### Pressure required for a given lattice parameter a of AuSbSeS (R3m)

For AuSbSeS (R3m), the pressure was sought at which the lattice parameter a equals 4.00 Å to within 0.01 Å, using GPAW with PBEsol. Calculations are available only at 0, 1, 2, 3 and 4 GPa.

At 0 GPa, the first calculation yielded 4.14 Å.

Because pressure usually shortens the lattice parameters, a result that is too high indicates on which side the next setting lies. 2 GPa was therefore run, giving 4.00 Å.

With this result inside the tolerance, the search was concluded after two runs.